For W2MoSi6 (C222), the biaxial strain in the (100) plane that gives a mean nearest-neighbour distance of 2.60 Å, within 0.01 Å, is sought with PET-OMAD-S calculations in UPET. Runs can be made at -1.2, 0, +1.2 and +2.4 % and at no other settings.

A first calculation at +1.2 % yields 2.58 Å. The value so far is too low. Since stretching a crystal usually moves its atoms apart, the next run uses +2.4 %, which gives 2.60 Å. That is close enough to 2.60 Å, within tolerance, so no further run is made.